The share of Cd replaced by Zn at which CdSe (wurtzite) reaches a given lattice parameter c

This part of the data set asks at which share of Cd replaced by Zn the lattice parameter c of CdSe (wurtzite) reaches 7.0201 Å, within 0.0030 Å. The answer comes from calculations with r2SCAN in the unnamed code. Within this data set, results can only be looked up at 0, 4.17, 6.25 and 12.5 %.

Starting at 6.25 %, the calculation gives 7.0476 Å. Too high so far. A second point is needed to find the direction, and the run at 12.5 % gives 7.0181 Å. That lies close enough to the target of 7.0201 Å, so no further runs are needed.